The target is a band gap of 1.323 eV, within 0.100 eV, among 13 crystals that contain indium. Each candidate is calculated in turn with HSE03, using VASP 6.6.1. Structural relaxation preceded these calculations and was done with PBEsol. Known values of mean atomic mass for all candidates are listed below.

```
candidate,mean atomic mass (u)
YScInN3 (P3m1),48.5
YSc2In3N6 (C2/m),50.6
YGaInSb3 (C2/m),106.5
InBSb2 (P-4m2),92.3
InNi2SbO6 (R3),45.0
AlGaInP3 (P3m1),50.7
InSbS2 (P-6m2),75.2
AlInO3 (R3c),38.0
GaIn2P3 (P3m1),65.4
AlGaIn2Se4 (Pm),80.3
InBSb2 (P3m1),92.3
InAuSb2 (P-4m2),138.8
InCuSn2O6 (Pmm2),51.2
```

Earlier results for crystals that contain indium show that those with a higher mean atomic mass mostly have a smaller band gap. This guides the choice among the candidates.

Starting with InAuSb2 gives 0.000 eV. Since the result falls short of the target, YGaInSb3 follows, its mean atomic mass being lower at 106.5 u. The result is 0.000 eV. With the result too low, AlGaIn2Se4 is chosen for its lower mean atomic mass of 80.3 u. It returns 1.271 eV. That value meets the target of 1.323 eV, so this crystal is the one looked for.